The question addressed here is which of 13 crystals that contain mercury reaches a Debye temperature of 191.00 K, allowing a deviation of 4.00 K. Candidates were calculated singly with PET-OMat-S+D3(BJ) in UPET.

Earlier calculations provide the mean nearest-neighbour distance for every candidate, as given in the following table.

```
candidate       structure  mean nearest-neighbour distance (Å)
Cd5HgTe3Se3            Cm                                2.696
KHgSb            P6_3/mmc                                3.113
Zn3HgTe4             P3m1                                2.661
Zn3HgSe4             P3m1                                2.477
Hg4Te3Se            P-43m                                2.756
ZnHg2S3             I-4m2                                2.453
Mg3HgSe4            P-43m                                2.576
Mg3Zn3Hg2Se4S4         P1                                2.413
Cd4HgTeSe4             Cm                                2.667
Cd2HgS3              P3m1                                2.543
Hg4Te3Se             P3m1                                2.777
Hg4TeS3             P-43m                                2.614
Zn3HgS4              P3m1                                2.352
```

In earlier results for crystals that contain mercury, crystals with a larger mean nearest-neighbour distance have mostly shown a lower Debye temperature. This observation is used to choose among the candidates.

The search begins with Hg4TeS3, which gives 147.10 K. The value lies below the target. Mg3Zn3Hg2Se4S4, whose mean nearest-neighbour distance is smaller at 2.413 Å, is therefore calculated next and gives 231.56 K. Linear estimate from the last two results: a mean nearest-neighbour distance of about 2.510 Å. The closest remaining candidate is Zn3HgSe4, at 2.477 Å. It gives 218.70 K. Linear estimate from the last two points: target at a mean nearest-neighbour distance of about 2.615 Å. Closest remaining candidate: Mg3HgSe4, at 2.576 Å. Result: 192.89 K. This crystal meets the target within the tolerance and is the one sought.